### Searching crystals of space group I4mm for a given formation energy

Among 11 crystals of space group I4mm, we are looking for one with a formation energy of -1.487 eV/atom, within 0.080 eV/atom. We compute the formation energy for one crystal after another, using PBEsol in VASP 6.6.1.

We start from what earlier calculations tell us about the mean nearest-neighbour distance of each candidate:

| candidate | mean nearest-neighbour distance (Å) |
|---|---|
| ScAlInN3 | 2.0787 |
| W3MoSi7Ge | 2.5923 |
| Ce2GaSb4As | 3.1124 |
| HfTiCrN3 | 2.0338 |
| CsFe2SiAs | 2.5429 |
| Cs2InAgBr5Cl | 2.8808 |
| LiGdAl3 | 2.6060 |
| CaMnCdO4 | 1.9723 |
| GaCuSn | 2.6959 |
| InCuSn | 2.8240 |
| TiSnPb2O6 | 2.0758 |

We can use a trend from earlier results: among crystals of space group I4mm, the mean nearest-neighbour distance and the formation energy mostly rise together. So when the formation energy should be higher, we pick a candidate whose mean nearest-neighbour distance is larger. The first candidate is Ce2GaSb4As, which gives -0.591 eV/atom. The result exceeds the target. The next choice, LiGdAl3, has a smaller mean nearest-neighbour distance of 2.6060 Å and gives -0.280 eV/atom. With LiGdAl3 we actually got further from the target, which the rule of thumb didn't predict. Clearly the mean nearest-neighbour distance doesn't decide everything. Since the result is too high, HfTiCrN3 is chosen next for its smaller mean nearest-neighbour distance (2.0338 Å). Its calculation yields -1.489 eV/atom. This is the crystal we were looking for, so the search ends here.